The aim is to find the biaxial strain in the (110) plane at which the volume per atom of AlPd (CsCl type) reaches 14.102 Å³, within 0.020 Å³. This is determined with PBEsol calculations in SIESTA 5.4.2. Runs are available at -1, -0.5, 0, +0.5 and +1 % and at no intermediate or further settings.

The first run, at 0 %, gives 14.186 Å³. So far the result is too high. From physics, stretching a crystal usually gives it more volume. Accordingly, -0.5 % was run next, and it gave 14.103 Å³. Since this is close enough to 14.102 Å³, the search is complete.